Target: work function of ZrHfC2 (P4/mmm) equal to 4.151 eV (tolerance 0.040 eV). Varied: thickness of a film with (110) faces. Method: PW91, VASP 6.6.1. Input structures: relaxed with PBEsol. The permitted settings are 4.6, 7, 9.3 and 11.6 Å. No other values can be requested.

The first run, at 4.6 Å, gives 3.017 eV. After the first run, at a boundary setting, the value fell short of the target. The search continues on the one remaining side with 7 Å, which yields 3.811 eV. The previous step was too small. Going further, to 11.6 Å, gives 4.147 eV. That lies within the tolerance, so no further runs are made.